The question is which of 12 films with (11-20) faces has an ionisation energy of 4.79 eV, within 0.07 eV. The ionisation energy is calculated with PBE in ABINIT 10.8.3, one candidate at a time. The table below lists the band gap of each candidate, as known from earlier calculations.

```
candidate           crystal structure             film  band gap (eV)
SiSnC2(11-20)                     R3m            5.0 Å            0.2
AlH3(11-20)                      R-3c            6.7 Å            2.3
In2AsP(11-20)                    P3m1            4.3 Å            1.9
AlB2AsP2(11-20)                  P3m1            3.5 Å            1.4
KCaCO3F(11-20)                  P-6m2            7.7 Å            3.8
Li4SeS(11-20)                    R-3m            6.2 Å            2.9
Al2O3(11-20)                      R-3            9.7 Å            3.7
SnPb4S5(11-20)                   R-3m            8.4 Å            1.2
AlGaPN(11-20)                     R3m            7.1 Å            1.0
Si5Sn(11-20)                     P3m1  8.0 Å, H-capped            1.2
Al2Ga3As3P2(11-20)                R3m            4.0 Å            1.8
AlB2P3(11-20)                    P3m1            6.8 Å            0.7
```

Among films with (11-20) faces, a larger band gap mostly goes with a higher ionisation energy, at least in earlier results. That is a useful guide here.

For KCaCO3F(11-20), the first candidate, the calculation gives 5.70 eV. To bring the value down, AlH3(11-20) is next, as its band gap is smaller (2.3 eV). The result is 6.51 eV. Here AlH3(11-20) breaks the rule of thumb, moving away from the target, so more than band gap matters. To bring the value down, SiSnC2(11-20) is next, as its band gap is smaller (0.2 eV). The result is 4.79 eV. This crystal matches 4.79 eV within tolerance, which ends the search.